## Finding the pressure at which TaPt2Te6 (C2/m) reaches a set lattice parameter b

This search looks for the pressure that gives TaPt2Te6 (C2/m) a lattice parameter b of 3.922 Å, within 0.003 Å. All runs use rev-vdW-DF2 in VASP 6.6.1. The available settings are 0, 1.5, 3 and 4.5 GPa. No others can be run.

At 0 GPa, the first calculation gives 3.966 Å. Pressure usually shortens the lattice parameters. The value so far is too high. So 3 GPa is tried next. It gives 3.924 Å. The value is within the tolerance. The target was 3.922 Å. Runs made: two runs.